At what biaxial strain in its plane does Bi5SbTe9 (single layer) reach a band gap of 1.237 eV, within 0.010 eV? Calculations with HSEsol in VASP 6.6.1 can answer that, as follows. The atomic positions and cell shapes were taken from a prior PBEsol relaxation. The set of settings is fixed at -1, -0.5, 0, +0.5 and +1 %, and runs outside that set are not possible.

I started at +0.5 %, which gives 1.181 eV. That is too low, and from one run alone it is not clear which way to go, so a second run is made at -0.5 %. It gives 1.280 eV. From a straight line through the two most recent results, the target should be at about -0.07 %. The run at 0 %, as close as possible to that, gives 1.230 eV. That counts as a match for the target, and the search is finished after three runs.